Using rev-vdW-DF2 in VASP 6.6.1, we look for the strain along [001] under uniaxial stress at which GeSn3O4 (C2/m) reaches a volume per atom of 17.205 Å³, allowing 0.030 Å³ either way. Runs can only be done at the following settings: -1.5, 0, +1.5 and +3 %.

At -1.5 %, the first calculation gives 16.980 Å³. The value so far is too low. Since stretching a crystal usually gives it more volume, the next setting to try is +1.5 %, and it gives 17.407 Å³. From a straight line through the last two points, the target should be at roughly +0.1 %. At 0 %, the nearest setting, we get 17.188 Å³. With 17.188 Å³ at 0 %, we are within range of 17.205 Å³. The search needed three runs.

The table below collects every run from this page, in the order they were made.

| strain (%) | volume per atom (Å³) |
|---|---|
| -1.5 | 16.980 |
| 1.5 | 17.407 |
| 0 | 17.188 |